The aim is to determine the biaxial strain in the (100) plane for which BaTiO3 (P4mm) attains a strain normal to the plane of −2.10 %, within a tolerance of 0.20 %. The calculations are carried out in Quantum ESPRESSO with PBEsol. Calculations are available only at the following settings: -3, -1.5, +1.5 and +3 %.

At −3 %, the initial calculation yields 2.15 %.

So far the result is too high. It is known that a crystal that is stretched in a plane usually gets thinner across it. The search therefore moves to +1.5 %, which yields −0.99 %.

A straight line through the last two runs reaches the target at about +3.1 %. The nearest available setting is +3 %, which gives −1.97 %.

The deviation from the target is within the tolerance, and the search stops here.